## Finding the biaxial strain in the (0001) plane that gives Mn5Si3 (P6_3/mcm) a wanted density

We determine the biaxial strain in the (0001) plane for which the density of Mn5Si3 (P6_3/mcm) equals 6.774 g/cm³ within 0.010 g/cm³, and we do so by running r2SCAN calculations in VASP 6.6.1. Only the settings -1, -0.5, 0, +0.5 and +1 % are open to us for calculations.

We start at 0 % and obtain 6.816 g/cm³.

The current value is too high, and stretching a crystal usually lowers its density. The next setting is therefore +1 %. It returns 6.720 g/cm³.

We fit a straight line to the last two runs and find the target at roughly +0.44 %. Running at +0.5 %, the nearest available setting, gives 6.768 g/cm³.

Since the value is within the tolerance, the search ends.